Finding a crystal with a wanted maximum zone-centre phonon frequency without LO shift among crystals that contain oxygen

We want to find, among 13 crystals that contain oxygen, one with a maximum zone-centre phonon frequency without LO shift of 721.9 cm⁻¹ give or take 20.0 cm⁻¹. Each candidate is calculated in turn using Quantum ESPRESSO 7.5 with PBEsol. Earlier calculations give the mean nearest-neighbour distance of all candidates, collected in the following table.

| candidate | mean nearest-neighbour distance (Å) |
|---|---|
| Li2TaNbO6 (Amm2) | 1.8951 |
| CdSnO3 (R-3) | 2.0903 |
| SrZrO3 (cubic perovskite) | 2.2361 |
| NaTi2BiO6 (P4mm) | 1.9547 |
| CdAl2O4 (spinel) | 1.9684 |
| MgAg2C2O6 (R-3) | 1.5581 |
| CaHfSO2 (P4/mmm) | 2.2979 |
| In2Ge2O7 (C2/m) | 1.8220 |
| Nb2PbO6 (P-31m) | 2.0476 |
| SrZrO3 (P4mm) | 2.1581 |
| Ga2O3 (P3_121) | 1.8128 |
| BaHgO2 (R-3m) | 2.1403 |
| Li3AsO4 (I4/mmm) | 1.9056 |

Earlier results for crystals that contain oxygen show that those with a larger mean nearest-neighbour distance mostly have a lower maximum zone-centre phonon frequency without LO shift. This guides which candidate to try next. For Ga2O3, the first candidate, we get 800.6 cm⁻¹. We need to come down, so we try Li2TaNbO6, whose mean nearest-neighbour distance of 1.8951 Å is larger. The calculation gives 881.7 cm⁻¹. This did not go as the rule of thumb suggested: Li2TaNbO6 took us further from the target, so there is more to it than the mean nearest-neighbour distance. We need to come down, so we try Nb2PbO6, whose mean nearest-neighbour distance of 2.0476 Å is larger. The calculation gives 726.4 cm⁻¹. The result lies within the tolerance, which makes this crystal the answer.